## Finding the biaxial strain in the (001) plane at which ZrHfTi2Se8 (Pmm2) reaches a target strain normal to the plane

At which biaxial strain in the (001) plane does the strain normal to the plane of ZrHfTi2Se8 (Pmm2) come to -1.134 %, within 0.100 %? This was determined from PBEsol calculations in the unnamed plane-wave code. Within this study, runs can be made at -2, -1, +1 and +2 % and at no other setting.

A first calculation at -1 % results in 0.574 %. At this stage the result was too high. It is known that a crystal that is stretched in a plane usually gets thinner across it, so +2 % was chosen next, giving -1.185 %. Since this result is within the tolerance, no further runs were needed. In total, the search took two runs. A value of exactly -1.134 % corresponds, by interpolation, to roughly +1.91 %.